The biaxial strain in the (001) plane needed for a chosen mean nearest-neighbour distance in Ta2AsP (Imm2)

The question is at which biaxial strain in the (001) plane the mean nearest-neighbour distance of Ta2AsP (Imm2) reaches 2.547 Å, within 0.001 Å. We answer it with PET-OMat-S calculations in UPET. The available runs are at -3, -2, -1 and 0 % only.

Run one, at -3 %: 2.528 Å. The current value is too low, and stretching a crystal usually moves its atoms apart. So the next run uses -2 %. The result is 2.537 Å.

Fit a straight line to the last two results and the target lands at roughly -0.9 %. At -1 %, the nearest setting, we get 2.547 Å. That is inside the tolerance. No further runs are needed.

The table below lists every run described above, in the order they were made.

```
strain (%)  mean nearest-neighbour distance (Å)
-3                                        2.528
-2                                        2.537
-1                                        2.547
```